# In4AsP3 (Cm): biaxial strain in the (001) plane required for a given volume per atom

Objective: a volume per atom of 26.34 Å³ ± 0.02 Å³ for In4AsP3 (Cm), reached by adjusting the biaxial strain in the (001) plane. Method: PBEsol, run in VASP. Runs can only be made at the following settings: 0, +0.5, +1 and +1.5 %.

At +0.5 %, the first calculation yields 26.21 Å³.
Status: the value is too low. It is known that stretching a crystal usually gives it more volume. Setting +1 % lies on the side this indicates, and its result is 26.35 Å³.
This is within tolerance of the target, and the search ends.